Using r2SCAN in VASP, we seek the pressure for which the change in volume per atom of Au4SnSb (R3) comes to -5.345 %, allowing a tolerance of 0.200 %. Runs were possible at 2, 4, 6 and 8 GPa and at no other settings, which limits the question to these points.

The search opens with a run at 2 GPa, which gives -2.011 %. With the first run at a limit of the range and its value too high, the search could move in one direction only. It turned next to 4 GPa, and the result was -3.786 %.

A straight line through the last two runs reaches the target at about 5.8 GPa. The nearest available setting is 6 GPa, which gives -5.373 %. The result falls within the tolerance, which ends the search after three runs.

The following table summarizes each of the runs described above, listed in the order they were made.

| pressure (GPa) | change in volume (%) |
|---|---|
| 2 | -2.011 |
| 4 | -3.786 |
| 6 | -5.373 |